Which of the crystals that contain phosphorus comes closest to the target band gap

Our aim was to identify, among 12 crystals that contain phosphorus, a crystal with a band gap of 0.975 eV to within 0.060 eV. Each candidate's band gap was calculated in turn with rev-vdW-DF2 in CP2K. Before these calculations, the crystal structures had been relaxed with PBEsol.

We started from the known mean atomic mass of all candidates, given in the table below.

| candidate | mean atomic mass (u) |
|---|---|
| AlCuAs2P2 (C2) | 50.4 |
| Al3GaIn2P6 (Cm) | 47.2 |
| Al2Ga2SbAs2P (Cm) | 62.0 |
| GaAlP2 (Pmc2_1) | 39.7 |
| AlBP2 (P3m1) | 24.9 |
| Al2GaInP4 (Pm) | 45.3 |
| Ga2AsP (P-4m2) | 61.3 |
| LaPO4 (I4_1/amd) | 39.0 |
| K4Mg4Sb3P (I4mm) | 54.2 |
| In5As4P (I-4) | 90.5 |
| CeIr2P2 (P4/nmm) | 117.3 |
| SnPBr (Cm) | 76.5 |

Within crystals that contain phosphorus, earlier results show the mean atomic mass and the band gap moving in opposite directions for the most part, with a higher mean atomic mass mostly meaning a smaller band gap, and this informed the order of the search.

A first calculation, for GaAlP2, yielded a band gap of 1.487 eV. With the value above the target, we moved to Al3GaIn2P6, whose mean atomic mass of 47.2 u is higher, and found 1.465 eV. That was higher than wanted, so the search continued with K4Mg4Sb3P, which has a higher mean atomic mass at 54.2 u. Its result was 1.175 eV. The last two results, joined by a straight line, suggest a mean atomic mass of about 59.0 u. The nearest remaining candidate is Ga2AsP (61.3 u), for which we found 0.959 eV. With this result the sought crystal had been found, and no further candidates were examined.